Target: a mean nearest-neighbour distance of 2.326 Å, within 0.010 Å, among 9 crystals of space group R-3. Each candidate is calculated in turn with r2SCAN+D3(BJ) in GPAW.

Listed below is the mean atomic mass of each candidate, known beforehand.

| candidate | mean atomic mass (u) |
|---|---|
| GeBiTe3 | 133 |
| AsI3 | 114 |
| Se | 79 |
| ScCl3 | 38 |
| CrSiTe3 | 93 |
| AlCl3 | 33 |
| GeSbTe3 | 115 |
| PI3 | 103 |
| TiCl3 | 39 |

The choice was guided by earlier results for crystals of space group R-3: where the mean atomic mass is higher, the mean nearest-neighbour distance is mostly larger as well.

A first calculation, for PI3, gives 2.502 Å.

Too high. Next comes ScCl3, whose mean atomic mass is lower (38 u). Result: 2.483 Å.

Above target, so the next candidate has a lower mean atomic mass: AlCl3 at 33 u, giving 2.321 Å.

This crystal matches the target, so the search is stopped. Total: three runs.